We calculate the density of MgIn (P4/mmm) with PBE in VASP at several values of the biaxial strain in the (110) plane, and stop when it reaches 4.775 g/cm³ within 0.010 g/cm³. At present the workflow accepts just the settings -2, -1, 0, +1 and +2 %.

The first run, at -1 %, gives 4.965 g/cm³.

The last run leaves the value too high. It is known that stretching a crystal usually lowers its density. Accordingly, the next run takes +1 %, giving 4.843 g/cm³.

A straight line through the last two runs reaches the target at about +2.1 %. The nearest available setting is +2 %, and it gives 4.771 g/cm³.

This is within the tolerance, so the search ends.